At which biaxial strain in the (0001) plane does In4Se3S (P3m1) attain a minimum direct gap of 0.603 eV (tolerance 0.030 eV)? This is addressed with PBE+D3(BJ) calculations performed in VASP 6.6.1. Calculations are available only at the following settings: -2.4, -1.2, 0 and +1.2 %.

Starting at 0 %, the calculation returns 0.372 eV.

The result is below the target. A single run does not indicate the direction, so +1.2 % is tested next, giving 0.171 eV.

Taking the last two results as linear gives about -1.4 % for the target. The nearest available setting is -1.2 %, with 0.583 eV.

The target of 0.603 eV is thus reached within tolerance after three runs.